Calculations with r2SCAN in VASP, one candidate at a time, are to find which of 12 crystals that contain silicon has a density of 7.3 g/cm³ within 0.3 g/cm³. For all candidates, the mean atomic mass is known in advance:

```
candidate       structure  mean atomic mass (u)
Si7Ge3Sn4            Imm2                 63.52
VPtSi        half-Heusler                 91.37
Si7C                 C2/m                 26.08
Cd4SiSnO8            P2/m                 51.74
Si15Ge               Amm2                 30.87
ZnCd2Co6Si3          Cmmm                 60.67
NiPt4Mo2Si5            Pm                 97.61
Ta6VSiC4            P-6m2                101.06
Zn2CdCo6Si3          Cmmm                 56.75
HfTiSi2            P2_1/c                 70.63
BSi2Sb              I-42d                 47.19
TiMoSi4            P2_1/m                 42.69
```

In crystals that contain silicon, as earlier results show, the density mostly rises with the mean atomic mass, being higher where the mean atomic mass is higher, and the choice follows this. The calculation for Si7C, taken first, yields 2.3 g/cm³. This result is too low, so a crystal with a higher mean atomic mass is taken next: ZnCd2Co6Si3, with a mean atomic mass of 60.67 u. It gives 8.5 g/cm³. A straight line through the last two results puts the target at a mean atomic mass of about 53.98 u. Of the crystals left, Cd4SiSnO8 comes nearest, at 51.74 u, and gives 7.2 g/cm³. This crystal matches the target, and the search ends here.